Target band gap in crystals that contain germanium

The question is which of 16 crystals that contain germanium reaches a band gap of 5.95 eV, with a tolerance of 0.20 eV. Candidates are calculated individually with PBE0 in VASP. The crystal structures were relaxed with LDA before these calculations. The mean atomic mass is already known for every candidate and is listed below.

\begin{tabular}{lrr}
\hline
candidate & structure & mean atomic mass (u) \\
\hline
GeO2 & rutile & 34.88 \\
GePbTe2 & R3m & 133.76 \\
Si2Ge & P3m1 & 42.93 \\
Ge3N4 & P31c & 39.13 \\
Si14GeSn & P-42m & 36.53 \\
ZnGeP2 & I-42d & 49.99 \\
Si2GeO6 & C222 & 24.98 \\
Zn2SiGeP4 & I-4 & 44.42 \\
GePbSe3 & Cm & 103.35 \\
Ge5SnN8 & R-3m & 42.42 \\
ZrGe5N8 & R-3m & 40.46 \\
SiGe3 & P-3m1 & 61.49 \\
Mg2SiGeN4 & Pc & 25.67 \\
HfGe5N8 & R-3m & 46.69 \\
GeSnTe2 & R3m & 111.63 \\
Si2GeSn & Pmm2 & 61.88 \\
\hline
\end{tabular}

The candidates are crystals that contain germanium. For such crystals that contain germanium, earlier results link a higher mean atomic mass with a smaller band gap in most cases. The choice relies on this link.

The first candidate is Si2Ge, with a band gap of 1.74 eV. To bring the value up, Si2GeO6 is calculated next, with a lower mean atomic mass of 24.98 u. It yields 7.56 eV. Fitting a straight line to the last two points gives a target mean atomic mass near 29.95 u. Mg2SiGeN4, with 25.67 u, is the nearest candidate left and gives 5.83 eV. The value falls inside the tolerance. This is the crystal the search was for.